We seek the strain along [0001] under uniaxial stress at which Sc3AlO6 (R3) attains a uniaxial stress of 7.1 GPa, within 0.8 GPa, using rigid-ion Morse calculations in LAMMPS 22 Jul 2025. Calculations are, however, available only at -3, -1.5, +1.5 and +3 %, so the answer must be drawn from these settings alone.

The first run, at +1.5 %, gives 3.8 GPa.

Because more stretching needs more tensile stress, a value that is too low indicates which side of the range to explore. The next run, at +3 %, yields 7.6 GPa.

As this is within the tolerance of the target, the search is complete, having required two runs in all.

An interpolation between the calculated points puts the exact value of 7.1 GPa at roughly +2.80 %.